## Effect of biaxial strain in the (001) plane on the in-plane stress of SnPb4Se5 (I4/mmm), with a target value in view

Using RPBE in SIESTA, I look for the biaxial strain in the (001) plane at which SnPb4Se5 (I4/mmm) reaches an in-plane stress of 0.923 GPa, within 0.200 GPa. The settings I can compute are limited to -2, -1, +1 and +2 %.

At +2 %, the result is 1.930 GPa. The value so far is too high. Since more stretching needs more tensile stress, I moved to -1 %, which gives -1.157 GPa. A linear estimate from the two latest runs gives about +1.0 %. The closest setting I can use is +1 %. It gives 1.053 GPa. The value is close enough to 0.923 GPa, so I end the search after three runs.